This search looks among 10 crystals that contain iodine for one whose elastic constant C33 is 33.1 GPa within 1.0 GPa, calculating candidates one by one with PBE+D3(BJ) in VASP 6.6.1.

The candidates and their mean nearest-neighbour distances, known from earlier calculations, are listed below.

| candidate | structure | mean nearest-neighbour distance (Å) |
|---|---|---|
| Ag4I3Cl | P3m1 | 2.782 |
| CdI2 | R-3m | 3.001 |
| Mg2PI | R3m | 2.534 |
| MgZnAsI | P3m1 | 2.557 |
| ZnCdAsI | P3m1 | 2.598 |
| Sn2I3Br | P3m1 | 3.126 |
| Zn2PI | R3m | 2.403 |
| Sb2I3Cl3 | P31m | 2.823 |
| AsI3 | R-3 | 2.828 |
| Mg2SbI | R3m | 2.763 |

Earlier results for crystals that contain iodine show that those with a larger mean nearest-neighbour distance mostly have a lower elastic constant C33, and this guided the choice of candidates.

For the first candidate, Sb2I3Cl3, the calculation gives 15.2 GPa.

With the result too low, the search moves to Zn2PI, whose mean nearest-neighbour distance of 2.403 Å is smaller, and obtains 44.1 GPa.

The straight line through the last two points reaches the target at a mean nearest-neighbour distance near 2.563 Å, and MgZnAsI, whose mean nearest-neighbour distance of 2.557 Å is closest among those left, yields 33.5 GPa.

That places it within the tolerance, and the search concludes after three runs.